### Finding a crystal with a given estimated Vickers hardness among crystals of space group P3m1 that contain nitrogen

Our goal is a crystal with an estimated Vickers hardness of 5.31 GPa, allowing 0.30 GPa either way. There are 11 crystals of space group P3m1 that contain nitrogen to choose from, and each calculation, done with PET-OMat-S in UPET 0.3.1, covers one of them. The table below lists the formation energy of each candidate, known from earlier calculations.

```
candidate	formation energy (eV/atom)
Al2GaIn3N6	-0.4517
Ga5In3N8	-0.2420
AlGa2PN2	-0.3982
Ga2InAsN2	-0.0915
Ga3AsPN	-0.1706
In3P2N	-0.0018
GaAlN2	-0.9853
Al3AsPN	-0.5108
AlIn2P2N	-0.1678
In8P3N5	0.0720
In3AsPN	0.0271
```

Among crystals of space group P3m1 that contain nitrogen, a higher formation energy has mostly gone with a lower estimated Vickers hardness in earlier results, which tells us where to look. Our first calculation is for Ga3AsPN, and it gives an estimated Vickers hardness of 6.34 GPa. That's above the target. Next is AlIn2P2N, whose formation energy is higher at -0.1678 eV/atom, and it gives 5.39 GPa. This is within the tolerance. The answer is AlIn2P2N, with 5.39 GPa, found after two runs.